To locate the biaxial strain in the (0001) plane giving a maximum zone-centre phonon frequency without LO shift of 349.92 cm⁻¹ (within 0.90 cm⁻¹) for AlTlSeS (R3m), a series of PBEsol calculations was run in VASP. The grid of settings comprised 0, +0.75, +1.5 and +2.25 % only.

A first calculation was made at +0.75 % and gave 355.41 cm⁻¹. Since the value was above the target and one run gave no indication of direction, a second calculation was performed at 0 %, yielding 361.93 cm⁻¹. A linear estimate from the last two runs placed the target near +1.38 %, so the next run was made at +1.5 %, the closest available setting. It gave 349.51 cm⁻¹. This was within the tolerance, and the search ended.

The following table summarizes every run carried out for this section, in chronological order.

```
strain (%)	max. phonon at Γ, no LO shift (cm⁻¹)
0.75	355.41
0	361.93
1.5	349.51
```